The target is a density of 11.843 g/cm³, with a tolerance of 0.400 g/cm³, among 10 crystals that contain nickel. Each candidate is calculated separately with RPBE in the unnamed plane-wave code. Every candidate has a known mean atomic mass, shown in the following table.

| candidate | mean atomic mass (u) |
|---|---|
| FeNi2Ir3 (P3m1) | 125 |
| Al2NiRu (P4/mmm) | 53 |
| Ni2Ir3Ru (P3m1) | 133 |
| Ni2AgIr3 (P3m1) | 134 |
| NiRu3Si8 (Pm-3m) | 49 |
| Li2Co3Ni3C2 (P-4m2) | 39 |
| Ti2NiRu (P4/mmm) | 64 |
| NiAg2Ru (P4/mmm) | 94 |
| NiRuSi4 (P4/mmm) | 45 |
| NiPt2Ru (P4/mmm) | 137 |

For crystals that contain nickel, earlier results link a higher mean atomic mass to a higher density in most cases. This is used to pick the next candidate.

Starting with NiRuSi4, the calculated density is 5.199 g/cm³. The last result lies below the target. Going to a higher mean atomic mass, the choice is NiAg2Ru with 94 u, giving 9.994 g/cm³. Since the value falls short, a candidate with a higher mean atomic mass comes next. That is FeNi2Ir3 (125 u), which gives 15.858 g/cm³. No hit this time. The computed values point to a mean atomic mass between 94 u and 125 u for the crystal we are after, and no remaining candidate sits in that range. NiAg2Ru came closest with 9.994 g/cm³.